Dependence of the width of the top valence band of B (I4_132) on the pressure

At which pressure does the width of the top valence band of B (I4_132) come to 2.55 eV, within 0.01 eV? I answered this with calculations using PBE in the unnamed code. Only -2, -1, 0, 0.3, 0.7, 1.5, 3, 5, 7.5 and 10 GPa can be used as settings.

Starting at 10 GPa, I obtain 2.71 eV.

First run: an extreme setting, and the value is too high. There is nothing further out in that direction, so the search moves the other way. 3 GPa gives 2.54 eV.

That is close enough to the target of 2.55 eV, and no further runs were needed.

By interpolation between the runs, the value of exactly 2.55 eV corresponds to roughly 3.412 GPa.